Density of AlN (wurtzite) as a function of biaxial strain in the (0001) plane

Problem: find the biaxial strain in the (0001) plane at which the density of AlN (wurtzite) reaches 3.196 g/cm³ within 0.007 g/cm³. The density is calculated with PBEsol in the unnamed code. Only the settings 0, +1.2, +2.4 and +3.6 % can be computed.

The search begins at +3.6 %, where the value obtained is 3.108 g/cm³. Present result: too low. Relevant relation: stretching a crystal usually lowers its density. Next setting: +1.2 %. Result at +1.2 %: 3.200 g/cm³. The tolerance is met, and no further runs are needed. The search took two runs. By interpolation, the setting for exactly 3.196 g/cm³ is about +1.30 %.